At what strain along [1-100] under uniaxial stress does the volume per atom of Mg4Zn3O7 (R-3m) come to 9.600 Å³, within 0.020 Å³? To answer this, we carried out r2SCAN calculations with VASP 6.6.1. Runs could be performed only at -1.5, 0, +1.5 and +3 %.

Starting at 0 %, we obtain 9.474 Å³.

At this point the value is too low. It is known that stretching a crystal usually gives it more volume. Following this, we chose +1.5 %, which gives 9.550 Å³.

The linear estimate based on the last two runs is about +2.5 %. At +3 %, the nearest setting available, the result is 9.630 Å³.

The target of 9.600 Å³ lies between the results for the neighbouring settings +1.5 % and +3 %, but neither result is within the tolerance. The closest is +3 %, with 9.630 Å³. A straight line between the two results reaches the target at about +2.4 %.